This search runs through 12 films with (100) faces to find an ionisation energy of 5.25 eV, allowing 0.06 eV. Calculations with PBEsol in VASP 6.6.1 are done for one crystal at a time. Earlier calculations provide the following mean nearest-neighbour distance for the candidates.

```
candidate            crystal structure                    film  mean nearest-neighbour distance (Å)
Al2Ga2In2As3P3(100)                  –   8 Å, P at the surface                               2.4156
GaIn2P3(100)                      Imm2                   6.1 Å                               2.4115
AlGa4Sb5(100)                     Imm2                   8.7 Å                               2.6419
AlIn2Cu3O6(100)                   C2/m                  14.1 Å                               1.8696
AlGaInN3(100)                     P2_1                  14.7 Å                               1.9294
Y3P3S2O10(100)                       –  10 Å, S at the surface                               1.7250
CdCu2GeSe4(100)                  I-42m                   8.6 Å                               2.3455
AlGa4As4P(100)                    Imm2                   6.0 Å                               2.4057
Ti4SO7(100)                          –  12 Å, S at the surface                               1.8724
Mg3TeSeS(100)                     Imm2                  10.7 Å                               2.5153
LiSbBr2F2(100)                  Pmn2_1                   7.8 Å                               2.1958
Hf3S2O4(100)                         –   8 Å, S at the surface                               2.1073
```

Previous results for films with (100) faces relate the two properties. Those with a larger mean nearest-neighbour distance mostly have a lower ionisation energy, and this directs the choice.

1. For the first candidate, AlGa4Sb5(100), the calculated ionisation energy is 4.60 eV.
2. The result falls short of the target. The next candidate should have a smaller mean nearest-neighbour distance, and CdCu2GeSe4(100), at 2.3455 Å, is chosen. It yields 5.49 eV.
3. Joining the last two results by a straight line gives a mean nearest-neighbour distance of about 2.4254 Å for the target. Al2Ga2In2As3P3(100), whose mean nearest-neighbour distance is 2.4156 Å, is the nearest remaining choice and gives 5.22 eV.

This crystal fulfils the condition. The search ends after three runs.